At which biaxial strain in the (001) plane does the mean nearest-neighbour distance of NbAs (I4_1md) come to 2.6115 Å, within 0.0010 Å? We find out with PET-OMAD-S in UPET. The runs exist for -2, -1, 0, +1 and +2 %, and for no other settings.

We begin with -1 %. This gives 2.5998 Å. Physics points the way here: stretching a crystal usually moves its atoms apart. With the value too low, we pick +1 %. The result is 2.6095 Å. One step more in the same direction: +2 %. The result is 2.6147 Å. No setting meets the target of 2.6115 Å. The settings +1 % and +2 % are neighbours, and the target lies between their results. Neither result falls within the tolerance. The closest is +1 %, with 2.6095 Å. A straight line between the two results reaches 2.6115 Å at about +1.4 %.